At which biaxial strain in the (110) plane does the mean nearest-neighbour distance of BN (zinc blende) reach 1.548 Å, within 0.002 Å? Calculations with PBEsol in VASP are used to find out. Runs can be done only at -3, -2, -1 and 0 %, and at no other settings.

Run one is at −3 % and comes out at 1.520 Å.

The value so far is too low. Since stretching a crystal usually moves its atoms apart, the next run uses −1 %, which gives 1.548 Å. Close enough to 1.548 Å, so no further runs are needed.